For CuAuSn2 (P-3m1), which strain along [0001] under uniaxial stress gives a Fermi velocity of 11.49 ×10⁵ m/s? Within 0.02 ×10⁵ m/s is close enough. Calculations with PBE in GPAW 26.7.0 will tell. Before these calculations, each crystal structure had been relaxed with PBEsol. Bear in mind that the runs are limited to 0, +1.2, +2.4 and +3.6 %.

The first run is at +1.2 %. It gives 11.63 ×10⁵ m/s. That is too high. A second point is needed to see the trend. At +3.6 % the value is 11.42 ×10⁵ m/s.

On a straight line through the last two results, the target lies at about +2.8 %. At +2.4 %, the nearest available setting, we get 11.54 ×10⁵ m/s. Settings +2.4 % and +3.6 % sit next to each other. Their results lie either side of 11.49 ×10⁵ m/s. Neither falls within the tolerance. The best available is +2.4 %, at 11.54 ×10⁵ m/s. Drawing a line between the two results gives about +2.9 %.